### Search among crystals of space group P4mm by maximum zone-centre phonon frequency without LO shift

Sought is the one among 12 crystals of space group P4mm whose maximum zone-centre phonon frequency without LO shift equals 156 cm⁻¹ within 8 cm⁻¹. Each candidate is calculated in turn with PET-OMAD-S using UPET 0.3.1. Listed below is the volume per atom for each candidate, as found in earlier calculations.

```
candidate    volume per atom (Å³)
Hf2Si2PBr                   17.19
Ti2NbAl10W3                 15.24
Ti2CuAg                     15.12
Zn2AlAg2As                  16.87
BaScAg2Sb4                  25.44
SrHfSb2S2                   23.74
Ti2CuRu                     14.05
SrHfSb2Se2                  25.09
TaAlCoRu                    13.59
CuRuMo2                     13.94
SrHfSb2Te2                  27.49
Ga3Cu3Sn2                   17.00
```

Among crystals of space group P4mm, a larger volume per atom has mostly gone with a lower maximum zone-centre phonon frequency without LO shift in earlier results, and the search uses this as a guide.

First comes BaScAg2Sb4, whose maximum zone-centre phonon frequency without LO shift comes out as 175 cm⁻¹. The next candidate, SrHfSb2Te2, has a larger volume per atom (27.49 Å³), as the last result was too high. It gives 151 cm⁻¹. This is the crystal that was looked for, and the search ends here.